The question is which of 13 crystals that contain tungsten has an elastic constant C33 of 212.4 GPa, within 8.0 GPa. We calculate the elastic constant C33 one candidate at a time, with PET-OMat-S in UPET. The table below gives the formation energy of the candidates, as found in earlier calculations.

```
candidate   structure  formation energy (eV/atom)
Co6WMo         P4/mmm                      −0.026
Ru3WSi2        P4/mmm                      −0.443
CoCuW4           R-3m                       0.884
TaWN             R-3m                      −0.430
Hf3Al2W3C4      P-3m1                      −0.458
TiAl2W         P4/mmm                      −0.147
VWC2             P3m1                       0.260
Ta3V8W            R3m                      −0.121
WB2            P6/mmm                      −0.064
CrW3CN3          P3m1                      −0.283
TiTaW2           P4mm                      −0.019
HfV2WN2          P4mm                      −0.754
Ta3Co7W3          R3m                      −0.146
```

For crystals that contain tungsten, earlier results suggest that where the formation energy is higher, the elastic constant C33 is mostly lower. That points us toward the next candidate.

Our first choice is Co6WMo. The result is 359.5 GPa. The result exceeds the target. Next comes VWC2, with a higher formation energy of 0.260 eV/atom, and it gives 251.7 GPa. That is too high, so we turn to a crystal with a higher formation energy: CoCuW4, whose formation energy is 0.884 eV/atom. It gives 207.0 GPa. That matches the target of 212.4 GPa, so this crystal is the one sought.